The aim is to find, among 11 crystals that contain silicon, one with an effective electron mass of 0.24 mₑ, within 0.01 mₑ. We calculate the effective electron mass for one candidate at a time with PBE in VASP. For the structures, we relied on a prior relaxation with PBEsol.

The table below lists the band gap of each candidate, as found in earlier calculations.

```
candidate	structure	band gap (eV)
Hf3Si3N8	P-6	2.338
Mg4Si3SnN8	P3m1	0.868
SnSiO4	C2/m	2.243
Zr3Si3N8	R3	2.499
Hf2SiGeO8	Immm	1.638
ScInSi2O7	C2	3.710
Na2Si2O5	I4_1/a	4.099
SiSnC2	P3m1	1.650
BaGa2Si2O8	P-3	4.288
SiGeSnN4	P2_1/m	1.806
Si2CO6	C222	5.883
```

Among crystals that contain silicon, a larger band gap has mostly gone with a larger effective electron mass in earlier results, and the search uses that as a guide.

The search begins with Si2CO6, at 0.55 mₑ. That is too high, so next comes a crystal with a smaller band gap: ScInSi2O7, at 3.710 eV. It gives 0.54 mₑ. The result is above the target, so the next candidate should have a smaller band gap. SiGeSnN4, with 1.806 eV, comes out at 0.28 mₑ. Going by a linear estimate through the last two results, the target needs a band gap of about 1.513 eV. Next is Hf2SiGeO8, closest at 1.638 eV, which gives 0.41 mₑ. That went the wrong way: Hf2SiGeO8 is further from the target, which shows that the band gap doesn't decide everything. We carry on. Since that is too high, we pick Mg4Si3SnN8, whose band gap is smaller at 0.868 eV. Its result is 0.24 mₑ. That fits, so the search stops with this crystal.